Goal: among 10 crystals of space group P3m1, a crystal with a maximum zone-centre phonon frequency without LO shift of 382.9 cm⁻¹ (within 20.0 cm⁻¹). Each candidate was run singly with PBEsol in CP2K. Values of mean nearest-neighbour distance from earlier calculations, one per candidate:

```
candidate,mean nearest-neighbour distance (Å)
SrAlSnH,2.210
Al3P2N,2.142
TiSiC2,1.917
RuWN2,2.010
ZrSiC2,1.954
Hg2SeS,2.590
HfSiC2,1.944
ZnCdSe2,2.512
SiSn,2.538
SiGe3,2.443
```

Among crystals of space group P3m1, a larger mean nearest-neighbour distance had mostly gone with a lower maximum zone-centre phonon frequency without LO shift in earlier results. The search was steered by this.

Run 1 was on Al3P2N. The maximum zone-centre phonon frequency without LO shift came to 656.4 cm⁻¹.

Too high, so a crystal with a larger mean nearest-neighbour distance was taken next: SiGe3 (mean nearest-neighbour distance 2.443 Å). It gave 381.6 cm⁻¹.

That matched the target of 382.9 cm⁻¹ within the tolerance, and the search among crystals stopped here.